Picking a crystal by its volume per atom from crystals of two elements

Our task is to find, among 11 crystals of two elements, a crystal whose volume per atom is 31.2 Å³, within 0.9 Å³. We use RPBE+D4 in VASP and calculate one candidate after another. For every candidate, the mean atomic mass is known in advance:

| candidate | mean atomic mass (u) |
|---|---|
| Nb2N (P-3m1) | 67 |
| LiF (CsCl type) | 13 |
| SnO2 (rutile) | 50 |
| ZnSe (zinc blende) | 72 |
| InAs (zinc blende) | 95 |
| TlBi2 (P6/mmm) | 207 |
| HgTe (zinc blende) | 164 |
| TaAs (I4_1md) | 128 |
| WGe (rock salt) | 128 |
| KBr (rock salt) | 60 |
| BiTe (R-3m) | 168 |

We can use a trend seen in earlier results for crystals of two elements. Those with a higher mean atomic mass mostly have a larger volume per atom, which tells us where to look.

First we calculate Nb2N and get a volume per atom of 13.5 Å³. To bring the value up, we go to a crystal with a higher mean atomic mass: BiTe, at 168 u. This gives 31.1 Å³. This is the one we were after, with the target of 31.2 Å³ met, and the search ends after two runs.